# Screening of crystals of space group Pm-3m that contain selenium for a target density

This section searches 10 crystals of space group Pm-3m that contain selenium for a density of 6.202 g/cm³, within 0.200 g/cm³. Calculations are done individually with VASP, using PBEsol.

Known values of the mean atomic mass for all candidates are given in the following table.

```
candidate  mean atomic mass (u)
Zn4Te3Se                     90
Ge3PbSe4                     93
TeSe7                        85
Ge4Te3Se                     94
Ca4Se3O                      52
Li8SeO3                      15
Sn4Te3Se                    117
K3SeF                        43
K8TeSe3                      56
Mg3ZnSeS3                    39
```

For crystals of space group Pm-3m that contain selenium, earlier results indicate that a higher mean atomic mass mostly goes with a higher density. The next candidate is chosen on this basis.

Starting with K3SeF, the result is 2.737 g/cm³.

Too low. Moving to a higher mean atomic mass, the next run is Ge4Te3Se (mean atomic mass 94 u), with a result of 6.313 g/cm³.

This meets the target of 6.202 g/cm³, so the search ends with this crystal after two runs.